Among 10 crystals that contain magnesium, we look for a crystal whose formation energy equals -1.42 eV/atom within 0.04 eV/atom. Each candidate is calculated in turn with LDA in SIESTA.

For every candidate, the mean atomic mass is already known and appears in the following table.

```
candidate	structure	mean atomic mass (u)
Mg4SiGeO8	P3m1	23
Mg5Se2S3	R3m	38
MgSb2	P2_1/m	89
MgCd2S3	P3m1	58
MgZn2S3	Pmn2_1	42
CaMg2Bi2	P-3m1	101
MgSe	P6_3mc	52
MgMnTeSe	Pmm2	71
MgCd2HgTe4	I-4	120
Mg2CdHg2S5	I-4m2	72
```

In earlier results for crystals that contain magnesium, the formation energy is mostly higher where the mean atomic mass is higher. This guides which candidate we examine next.

1. The first candidate, Mg4SiGeO8, gives -2.88 eV/atom.
2. Since the result is too low, the next candidate has a higher mean atomic mass. For Mg2CdHg2S5 (72 u), we obtain -0.86 eV/atom.
3. The straight line through the last two results meets the target at a mean atomic mass of about 58 u, so MgCd2S3, with 58 u, comes next. It gives -0.97 eV/atom.
4. To bring the value down, we select MgZn2S3, whose mean atomic mass of 42 u is lower, and obtain -1.09 eV/atom.
5. This is too high, so we turn to a crystal with a lower mean atomic mass: Mg5Se2S3, with 38 u, gives -1.42 eV/atom.

This crystal therefore matches the target of -1.42 eV/atom, and the search stops after five runs.